### Volume per atom among crystals with the rock-salt structure

Which of 11 crystals with the rock-salt structure has a volume per atom of 28.400 Å³, within 0.500 Å³? Candidates are calculated one by one with SCAN in VASP 6.6.1. Mean atomic mass, already available, per candidate:

| candidate | mean atomic mass (u) |
|---|---|
| SnSe | 98.84 |
| InBi | 161.90 |
| MgS | 28.18 |
| ZrGe | 81.93 |
| YS | 60.48 |
| PbO | 111.60 |
| TiGe | 60.25 |
| YN | 51.46 |
| AgI | 117.39 |
| BeTe | 68.31 |
| LaSe | 108.94 |

Earlier results for crystals with the rock-salt structure show that a higher mean atomic mass mostly comes with a larger volume per atom. This guides the choice of candidate. Starting with YS, the volume per atom comes out as 21.033 Å³. Result too low. Next candidate LaSe, mean atomic mass 108.94 u, higher than before. Result 28.303 Å³. Target met. This crystal ends the search after two runs.